Runs with PBE+D3(BJ) in VASP 6.6.1 determine at which biaxial strain in the (001) plane the density of NiPdTe4 (P2/m) comes to 8.322 g/cm³, within 0.030 g/cm³. Only the settings -3, -1.5, 0, +1.5 and +3 % are accessible to the calculations.

At 0 %, the first run yields 8.189 g/cm³. As the value is too low and stretching a crystal usually lowers its density, the next run uses −1.5 %. The result is 8.332 g/cm³. The result meets the target of 8.322 g/cm³ within tolerance, so the search stops here, after two runs.